Screening the change in volume per atom of point defects in crystals that contain tellurium

The search covers 11 point defects in crystals that contain tellurium, looking for a change in volume per atom of -0.92 % with a tolerance of 0.07 %. Each candidate is calculated separately with PBE+D3(BJ) in GPAW. The following table collects the distance to the site's neighbours of each candidate from earlier calculations.

```
candidate    crystal structure                      defect  mean distance to neighbours (Å)
Mo2TeSe2S                 P3m1                       25% V                             2.44
BiSbTe2Se                  R3m  Br-doped, cell of 30 atoms                             3.07
TaNbTe2S2                P-6m2                      25% Br                             2.64
Ga3InTe2Se2               P3m1                    12.5% As                             2.48
Mo2TeS3                  P-6m2  As-doped, cell of 36 atoms                             2.56
Ga4TeSe2S                 P3m1  Sn-doped, cell of 32 atoms                             2.76
GaCuSb2Te5                P3m1  Bi-doped, cell of 36 atoms                             3.02
BiSb3Te6                   R3m  As-doped, cell of 30 atoms                             2.77
GaIn3TeSe3                P3m1  Ge-doped, cell of 32 atoms                             2.71
TiPtTe2Se2                P3m1                    8.33% Bi                             2.74
Hf4Te3Se3S2               P3m1  Bi-doped, cell of 36 atoms                             2.93
```

Within point defects in crystals that contain tellurium, those with a larger distance to the site's neighbours have mostly shown a larger change in volume per atom in earlier results, and the selection follows this rule.

For Ga3InTe2Se2 with 12.5% As, the first candidate, the result is -1.38 %. The value is too low, which points to a larger distance to the site's neighbours. The next candidate, As-doped Mo2TeS3 at 2.56 Å, gives -1.25 %. From a linear estimate, the target should correspond to a distance to the site's neighbours of about 2.76 Å. Next is Sn-doped Ga4TeSe2S, whose distance to the site's neighbours of 2.76 Å is nearest to that, giving 0.89 %. A straight line through the last two results puts the target at a distance to the site's neighbours of about 2.59 Å. Of the remaining candidates, TaNbTe2S2 with 25% Br comes nearest with 2.64 Å and gives -0.90 %. TaNbTe2S2 with 25% Br meets the target with -0.90 %, after four runs.